The aim is to find the pressure at which the lattice parameter a of C (diamond) reaches 3.550 Å, within 0.002 Å. Calculations with PBE in Quantum ESPRESSO are used to answer this. Calculations are available only at the settings 0, 4, 8 and 12 GPa.

Starting at 12 GPa, the calculation produces 3.539 Å. The value so far is too low. Since pressure usually shortens the lattice parameters, the next run used 8 GPa, which gave 3.549 Å. This is close enough to the target of 3.550 Å, and the search stops.